## Finding the biaxial strain in the (001) plane that gives FeOF (Pmn2_1) the wanted band gap

The question is at which biaxial strain in the (001) plane the band gap of FeOF (Pmn2_1) reaches 1.660 eV, within 0.008 eV. I answered it with r2SCAN calculations in GPAW 26.7.0. I can only run it at -3.6, -2.4, -1.2 and 0 %.

Starting at 0 %, I got 1.819 eV. My first run sat at the very end of the available settings. Its value came out too high. So the search can only move in one direction. I ran -1.2 % next. The result is 1.766 eV. From the last two runs, a linear estimate gives about -3.6 %. The closest available choice is -3.6 %. The result there is 1.659 eV. This one is within the tolerance. The search is finished.